Here 13 crystals of space group Amm2 that contain palladium are searched for a bulk modulus of 143 GPa, within 2 GPa, with one candidate at a time calculated by PET-OMat-S in UPET. The table below summarises the mean nearest-neighbour distance of the candidates, known from earlier calculations.

```
candidate	mean nearest-neighbour distance (Å)
MnFe2Ni2Pd3	2.570
Ti2TaNi2PdGe3	2.477
AgAu2Pd2Pt	2.831
Zr2VPd3Si3	2.535
AgAu2Pd3	2.848
Pd5RuGe3	2.510
YPdC2	1.872
PdPtSi	2.455
ZrTiPdSi3	2.624
Pd2Pt3RuSi3	2.440
NiPd3Pt2Si3	2.418
Pd5PtGe3	2.542
Co4NiPd3	2.528
```

For crystals of space group Amm2 that contain palladium, earlier results indicate that the bulk modulus is mostly lower where the mean nearest-neighbour distance is larger. The search uses this as a guide.

For PdPtSi, the first candidate, the result is 184 GPa. With the result above the target, AgAu2Pd3 is chosen for its larger mean nearest-neighbour distance of 2.848 Å. It gives 142 GPa. Since this is within the tolerance of the target value, this crystal is the one that was looked for, found after two runs.